**Biaxial strain in the (0001) plane as a control parameter for the minimum direct gap of Ca5As3H (P6_3/mcm)**

For Ca5As3H (P6_3/mcm), the biaxial strain in the (0001) plane required to bring the minimum direct gap to 0.396 eV, within 0.009 eV, was established by a series of PBEsol calculations with VASP. The available settings are restricted to -2, -1, 0, +1 and +2 %.

A first run at +2 % gave 0.329 eV. The first run was performed at an end of the range of settings and fell short of the target. The remaining candidates therefore lay on one side only, and the calculation was repeated with 0 %, giving 0.451 eV. The target is reached at about +0.9 % according to a straight line through the last two results. At +1 %, the closest available setting, 0.391 eV was found. With this value, the target is reproduced within the tolerance, and the search was terminated.

The runs described above are summarized below in chronological order.

| strain (%) | minimum direct gap (eV) |
|---|---|
| 2 | 0.329 |
| 0 | 0.451 |
| 1 | 0.391 |